**Finding the biaxial strain in the (001) plane that gives Co2NiRh (Pmm2) a chosen Fermi velocity**

Our target is a Fermi velocity of 3.90 ×10⁵ m/s for Co2NiRh (Pmm2), within 0.01 ×10⁵ m/s. We vary the biaxial strain in the (001) plane and calculate each setting with r2SCAN in VASP. The calculations start from crystal structures that PBEsol has already relaxed. We restrict the search to -0.75, 0, +0.75 and +1.5 %, since these are the only settings at which a run is possible.

At 0 %, our first run yields 3.84 ×10⁵ m/s. The value lies below the target. A single run gives no direction, so we add a second run at +1.5 %, which gives 3.67 ×10⁵ m/s.

If we draw a straight line through the last two results, it hits the target near -0.53 %. At -0.75 %, the nearest setting, we obtain 3.90 ×10⁵ m/s. This result meets the target within the tolerance, and the search ends.